Calculations at the PBEsol level in GPAW were used to locate the biaxial strain in the (100) plane at which CuRh2Se4 (spinel) attains a mean nearest-neighbour distance of 2.3893 Å, to within 0.0009 Å. Runs can be carried out only at -2.25, -1.5, -0.75 and 0 %, with no intermediate settings.

The first run, at 0 %, gives 2.4067 Å.

So far the value is too high. It is known that stretching a crystal usually moves its atoms apart, and the search therefore continues with -1.5 %, for which we obtain 2.3953 Å.

According to a linear estimate from the last two runs, the target is reached at about -2.29 %. At -2.25 %, the closest available setting, we find 2.3895 Å.

The value is within the tolerance, which ends the search.